### Matching the band gap of WS2 (R3m) to a target value through the number of layers

At which number of layers does the band gap of WS2 (R3m) come to 1.487 eV, within 0.050 eV? This is determined with HSE06@PBE in GPAW. Relaxation of the structures had been carried out beforehand with PBE+D3(BJ). Calculations are available for 1, 2, 3 and 4 layers only.

A first run at 1 layer gives 2.610 eV. The first run was made at the extreme setting and gave a value that is too high, so only settings on one side remain. The next run, at 3 layers, gives 1.635 eV. The change was in the right direction but too small. A run further on, at 4 layers, gives 1.511 eV. This result lies within the tolerance, so no further runs are made.